Selecting from crystals that contain gallium by density of states near the Fermi level

The question was which of 10 crystals that contain gallium came to a density of states near the Fermi level of 0.288 states/eV per atom, within 0.020 states/eV per atom. Candidates were calculated one after the other with LAK in VASP. The crystal structures had been relaxed with r2SCAN before these calculations. The mean atomic mass of each candidate was already known:

| candidate | structure | mean atomic mass (u) |
|---|---|---|
| AlGa3SbP5 | R3m | 51.28 |
| GaIn2Se3 | Immm | 89.38 |
| Mn4Ga5Ni | P4/mmm | 62.71 |
| AlGaAsN | Cm | 46.41 |
| Ga4AsN3 | Cm | 49.48 |
| Ga3AsN2 | I-4m2 | 52.02 |
| Be2AlGaIr4 | R-3m | 110.45 |
| GaIn4Sb4As | R-3m | 109.10 |
| ScGaAu | P6_3mc | 103.88 |
| GaSb | I-4m2 | 95.74 |

Earlier results for crystals that contain gallium showed that those with a higher mean atomic mass mostly had a higher density of states near the Fermi level. This guided the choice of candidates. Started with Ga4AsN3, which gave 0.049 states/eV per atom. To bring the value up toward the target, a higher mean atomic mass was tried: GaIn2Se3, at 89.38 u, which gave 0.281 states/eV per atom. Its result lay within the tolerance, so this was the crystal looked for. The search ended after two runs.